## Finding the pressure at which SrBiSbO6 (P312) reaches a target electronic permittivity

Using VASP with PBEsol, runs at several settings were made to find the pressure at which the electronic permittivity of SrBiSbO6 (P312) is 4.07, within 0.01. Only the settings 0, 5, 10, 15 and 20 GPa were available for the runs.

At 0 GPa, the first calculation gives 4.01. A value below the target was obtained in the first run, which used a setting at one end of the range. The search is therefore continued on the one remaining side, with 10 GPa. The result is 4.07. This is close enough to the target of 4.07, so the search ended after two runs.